Search over 10 crystals that contain indium. Target elastic constant C13: 94 GPa within 1 GPa. Each candidate is a separate PET-MAD-S 1.6+D3(BJ) calculation in UPET 0.3.1. The following table gives the volume per atom of each candidate. All values come from earlier calculations.

\begin{tabular}{lr}
\hline
candidate & volume per atom (Å³) \\
\hline
GaInTe2 (R3m) & 32.728 \\
InSbTe2S (R3m) & 28.797 \\
In8Te2Se3S3 (P3m1) & 29.636 \\
Sc2InN3 (P-3m1) & 11.556 \\
ZnAlInS4 (I-4) & 21.924 \\
InSbI6 (R3) & 39.818 \\
GaInAs2 (P-4m2) & 25.164 \\
AlIn4As5 (R3m) & 26.853 \\
InSb (wurtzite) & 34.390 \\
In2CS (P3m1) & 20.622 \\
\hline
\end{tabular}

Earlier results for crystals that contain indium show a trend. Those with a larger volume per atom mostly have a lower elastic constant C13. This guides the choice of the next candidate. The first candidate is ZnAlInS4. Its elastic constant C13 comes out as 35 GPa. That is too low. Next comes a crystal with a smaller volume per atom: Sc2InN3, at 11.556 Å³. It gives 94 GPa. This is the crystal the search was for. The search ends.